Finding a crystal with a given refractive index among crystals of three elements

There are 10 crystals of three elements to choose from. We want a refractive index of 1.74, with a tolerance of 0.05. Quantum ESPRESSO computes one candidate at a time with PBE. The minimum direct gap of every candidate is known from earlier calculations. It is shown below.

```
candidate,minimum direct gap (eV)
SrTiO3 (I4/mcm),1.94
LiBeBi (P6_3/mmc),1.31
Al4AsP3 (Amm2),1.47
Rb2TeBr6 (Fm-3m),2.26
VTl3Se4 (I-43m),1.62
CsTlI2 (P-3m1),3.03
Cs4PbBr6 (R-3c),3.91
GaAlN2 (Pmc2_1),2.86
RbCdF3 (cubic perovskite),4.41
CsNaI2 (P-3m1),3.54
```

Earlier results for crystals of three elements show a pattern. Those with a larger minimum direct gap mostly have a lower refractive index. This guides the choice.

The first candidate is RbCdF3. Its refractive index comes out as 1.55. Too low. The next candidate needs a smaller minimum direct gap. We take Cs4PbBr6, at 3.91 eV. The result is 1.73. That is the crystal we wanted. The search took two runs.